Among 13 crystals that contain sulfur, which one has a band gap of 0.70 eV to within 0.05 eV? We calculate the band gap with TPSS in VASP, taking one candidate at a time. The crystal structures used here had been relaxed beforehand with r2SCAN+D3(BJ).

Before the search begins, the mean atomic mass is known for all candidates. The values are listed below.

```
candidate	structure	mean atomic mass (u)
GaInSeS	R3m	73.9
NbMo2Se3S3	P3m1	68.7
MoS3	P4/ncc	48.0
Ta2SnSe4S2	P3m1	95.6
Zr4Se7S	Pm	79.1
Ta2ReSe4S2	P3m1	103.1
W3MoS12	P4	64.5
PtSnS4	P3m1	73.7
Sn2SeS3	Cm	68.8
Sn2Se3S	Cm	84.4
In4Se3S	Cm	91.0
Sn2SeS3	P-1	68.8
WMo3S8	Imm2	60.7
```

We know from earlier results that, within crystals that contain sulfur, a higher mean atomic mass usually comes with a smaller band gap, and we let this guide the choice.

1. Our first calculation is for Ta2ReSe4S2, and the result is 0.00 eV.
2. Since the value is too low, we choose Sn2Se3S, which has a lower mean atomic mass of 84.4 u. The calculation yields 0.84 eV.
3. If the value changed linearly with the mean atomic mass, the target would lie at about 87.5 u. Of the candidates still open, In4Se3S (91.0 u) is the closest, and it gives 0.67 eV.

This crystal therefore meets the target of 0.70 eV within the tolerance, and the search ends after three runs.